The goal is a band gap of 1.205 eV for SnC (wurtzite), within 0.070 eV, by adjusting the share of Sn replaced by Ge. The runs below were done with PBEsol in VASP. Of all the settings one might want, only 0, 16.7, 50, 83.3 and 100 % can actually be computed.

At 0 % the result is 0.967 eV. The first run used a setting at one end of the range, and its value came out too low. That leaves only the settings on one side, so the next run uses 50 %. It gives 1.937 eV. A linear estimate based on the last two runs suggests 12 %. The closest setting is 16.7 %, and the calculation there gives 1.223 eV. That falls within the tolerance around the target, which ends the search.